CoPdSi2 (P2_1/m): vary shear strain between [100] and [010] until the mean nearest-neighbour distance is 2.313 Å (tolerance 0.001 Å). Calculated with SevenNet-l3i5 using SevenNet. Runs are available only at 0, +1.2, +2.4 and +3.6 %.

At 0 %: 2.316 Å. Result of the first run is above the target. That run already sat at the limit of the range, so the search can only move one way. +2.4 % gives 2.309 Å. Estimate by straight line: +1.0 %. Next run at +1.2 %: 2.313 Å. The result is close enough to 2.313 Å. Search ends.

For reference, the runs in the order performed:

| strain (%) | mean nearest-neighbour distance (Å) |
|---|---|
| 0 | 2.316 |
| 2.4 | 2.309 |
| 1.2 | 2.313 |